At which isotropic strain does the volume per atom of ZnGeP2 (chalcopyrite) come to 21.00 Å³, within a tolerance of 0.09 Å³? Calculations with LDA, carried out in the unnamed plane-wave code, are used to answer this. Runs were possible at 0, +0.75, +2.25 and +3 % only, and the discussion below is confined to these settings.

At 0 %, the initial calculation yields a value of 19.18 Å³.

At +2.25 %, the calculation gives 20.50 Å³. This setting was selected because the preceding value was too low and because a stretched lattice has more volume per atom.

A straight line through the last two results reaches the target at about +3.10 %. The nearest available setting is +3 %, which gives 20.96 Å³.

This lies within the tolerance, and the search therefore ends after three runs.